Which of 15 films that contain copper has a work function of 4.81 eV, within 0.04 eV? The work function is calculated for one candidate at a time with LDA in CP2K.

Values of the mean nearest-neighbour distance are already available for all candidates from earlier calculations and are summarized in the following table.

```
candidate         crystal structure                     film  mean nearest-neighbour distance (Å)
Al2NiCu(110)                 P4/mmm                    6.2 Å                               2.4296
AlNi3CuSn(001)                    –  13 Å, Al at the surface                               2.4017
Al4Cu(010)                     Immm                    7.7 Å                               2.6101
TiCu(001)                    P4/nmm                   11.7 Å                               2.5322
Cu3SeO2(101)                      –   8 Å, Se at the surface                               1.9583
NiCuSb2(10-10)                P-3m1                    7.0 Å                               2.4817
Al3CoCu(11-20)                 P3m1                    6.1 Å                               2.3771
In3Cu2(001)                       –  11 Å, Cu at the surface                               2.6647
La2Al6CoCu(100)                   –   8 Å, Co at the surface                               2.5267
Cu2GeSe3(010)                  Imm2                    5.8 Å                               2.3148
LaAl3Cu(100)                      –   8 Å, Cu at the surface                               2.5802
Ti5Cu2Si3(010)                    –   9 Å, Cu at the surface                               2.4276
Al2Ni3Cu(110)                     –  12 Å, Cu at the surface                               2.3750
Ni3CuSiSn(001)                    –  13 Å, Si at the surface                               2.3670
La3Cu4Hg2(11-20)                  –   8 Å, Cu at the surface                               2.7081
```

The choice of the next candidate follows a tendency seen in earlier results for films that contain copper, where a larger mean nearest-neighbour distance mostly goes with a smaller work function.

Starting with Al2Ni3Cu(110), we obtain a work function of 4.99 eV.

With the result above the target, we continue with Al2NiCu(110), whose mean nearest-neighbour distance is larger at 2.4296 Å. It gives 4.79 eV.

This crystal is therefore the one that was sought, and the search ends after two runs.